This search determines the share of Hf replaced by Zr that gives HfS2 (CdI2 type) a lattice parameter a of 3.6274 Å within 0.0020 Å. Each run is an HSE06+D3 calculation in VASP 6.6.1. The available settings are limited to 0, 25, 50, 75 and 100 %.

The initial run is at 50 %. It gives 3.6383 Å. The value is too high. A single run gives no direction, so a second run follows at 0 %, giving 3.6160 Å.

A linear estimate based on the last two runs gives roughly 26 %. The next run uses 25 %, nearest to that, and yields 3.6272 Å. With this result the target of 3.6274 Å is met within the tolerance, after three runs in total.